Finding the biaxial strain in the (100) plane that gives FeCu2SnSe4 (Fmm2) a chosen mean nearest-neighbour distance

This section looks for the biaxial strain in the (100) plane at which FeCu2SnSe4 (Fmm2) has a mean nearest-neighbour distance of 2.4339 Å. A deviation of 0.0010 Å is allowed. The calculations use PBE in VASP. Runs are possible only at the following settings: -2.4, -1.6, -0.8 and 0 %.

At 0 %, the first run gives 2.4490 Å.

So far the result is too high. Since stretching a crystal usually moves its atoms apart, the next setting should be -0.8 %. The run with -0.8 % gives 2.4419 Å.

A straight line through the last two runs reaches the target at about -1.70 %. The nearest available setting is -1.6 %. It gives 2.4345 Å.

This value is close enough to 2.4339 Å. No further runs are needed.